At which pressure does the volume per atom of PbSb2O6 (P-31m) come to 13.58 Å³, within 0.05 Å³? This was determined from MS2 calculations in VASP. Only the settings 0, 2.5, 5 and 7.5 GPa are accessible in the present set of runs.

Our initial setting of 0 GPa gives 14.55 Å³.

At this stage the result was too high. It is known that pressure lowers the volume per atom, so 5 GPa was chosen next, giving 13.88 Å³.

The linear estimate from the last two runs is about 7.2 GPa. Choosing the nearest setting, 7.5 GPa, gives 13.60 Å³.

This lies within the tolerance, and the search for 13.58 Å³ ended after three runs.